# Finding the strain along [010] under uniaxial stress at which Al3As2P (Imm2) reaches a chosen volume per atom

Here the aim is to adjust the strain along [010] under uniaxial stress until the volume per atom of Al3As2P (Imm2) comes within 0.02 Å³ of 21.59 Å³. Each run is a calculation with GFN1-xTB in tblite 0.8.0. The available settings are limited to -2, -1, 0, +1 and +2 %, and the answer must be sought among these.

At −1 %, the calculated value is 21.41 Å³. The value so far is too low. We know that stretching a crystal usually gives it more volume, so the next setting to try is 0 %. It gives 21.50 Å³.

A straight line through the last two results reaches the target at about +1.0 %. The nearest available setting is +1 %, which gives 21.59 Å³. This lies within the tolerance, and we stop the search at this point.